NbBiO4 (Cmmm): pressure required for a given minimum direct gap

The question was at which pressure the minimum direct gap of NbBiO4 (Cmmm) would be 1.356 eV, with a tolerance of 0.020 eV. It was answered by runs with PBEsol in VASP. Calculations could be carried out only at 0, 4, 8, 12 and 16 GPa.

The search began at 12 GPa, where the calculation gave 1.073 eV.

With the result too low and no direction yet known, the next run was placed at 4 GPa. It gave 1.249 eV.

From the last two runs, a linear estimate placed the target at roughly −0.9 GPa. The nearest setting available was 0 GPa, which gave 1.345 eV.

The result lay within the tolerance around the target of 1.356 eV, so no further run was made.